Finding the thickness of a film with (100) faces that gives V8Au (I4/mmm) a chosen mean nearest-neighbour distance

For V8Au (I4/mmm), the question is at which thickness of a film with (100) faces the mean nearest-neighbour distance reaches 2.520 Å, within 0.001 Å. Calculations with MACE-MPA-0 in MACE answer it one run at a time. The calculations can only be carried out at a fixed set of settings, namely 4.4, 8.9, 13.3 and 17.7 Å.

Starting at 4.4 Å, the calculation returns 2.496 Å.
The first run already used a setting at one end of the available range, and its result came out too low. That leaves only settings on one side to try, so the next run uses 13.3 Å. It gives 2.523 Å.
One of the runs at 4.4 Å and 13.3 Å is above the target and the other below it. A run at 8.9 Å, in between, gives 2.520 Å.
The target of 2.520 Å has now been reached closely enough, and the search finishes after three runs.